Screening crystals that contain niobium by density

The task is to find, among 12 crystals that contain niobium, the one with a density of 5.223 g/cm³ within 0.200 g/cm³. Calculations with PBEsol in VASP treat the candidates one by one.

For every candidate, the mean atomic mass is already known and appears in the table.

| candidate | structure | mean atomic mass (u) |
|---|---|---|
| CsNbO3 | Amm2 | 55 |
| TaNbV2O8 | C222 | 42 |
| ScNbO4 | I4_1/a | 34 |
| Nb4Zn2Al6AgSi3 | Pmm2 | 54 |
| Hf2Ti3NbN6 | C2/m | 56 |
| Nb2Cd3Sb4 | P-43m | 112 |
| KNbO3 | cubic perovskite | 36 |
| NbAg3 | Fm-3m | 104 |
| NbCrN2 | R-3m | 43 |
| Nb3Ag | Cu3Au type | 97 |
| Nb2GeO6 | P-3m1 | 39 |
| NbMo3 | P-1 | 95 |

In earlier results for crystals that contain niobium, the density is mostly higher when the mean atomic mass is higher. The candidates are chosen with this in mind.

The first result, for Hf2Ti3NbN6, is 9.145 g/cm³. That is too high, so the next candidate has a lower mean atomic mass: ScNbO4, with a mean atomic mass of 34 u. It gives 5.195 g/cm³. The search ends here, after two runs, with this crystal as the answer.